The shear modulus of Mg2ZnCdO4 (Pm) as a function of share of O replaced by S

Our task is to find the share of O replaced by S that brings the shear modulus of Mg2ZnCdO4 (Pm) to 28 GPa, within 1 GPa. Each trial is a calculation with PBEsol, run in VASP 6.6.1. Only a fixed set of settings can be run: 0, 25, 50, 75 and 100 %.

The search begins at 50 %, and this run gives 24 GPa. The result is too low, but one point alone does not show the direction. A second run at 75 % gives 21 GPa.

The last two runs define a straight line. It meets the target at about 17 %, so we take the nearest setting, 25 %. The result is 28 GPa. We are now within the tolerance, and the search is complete.

Here are all the runs from this text, set out in order. The first row is the first run made.

| share replaced (%) | shear modulus (GPa) |
|---|---|
| 50 | 24 |
| 75 | 21 |
| 25 | 28 |